For Ca2PI (R-3m) we search for the share of P replaced by As that gives a band gap of 1.36 eV within 0.01 eV. Each run is a PBEsol calculation in VASP. Runs are possible only at 0, 33.3, 66.7 and 100 %.

At 66.7 % the result is 1.40 eV.

That is too high, and a single run does not tell us which way to go, so we make a second run at 33.3 %. It gives 1.44 eV.

The value moved away from the target, so we switch sides and run at 100 %. The result is 1.36 eV.

That is close enough to 1.36 eV to count, so the search ends after three runs.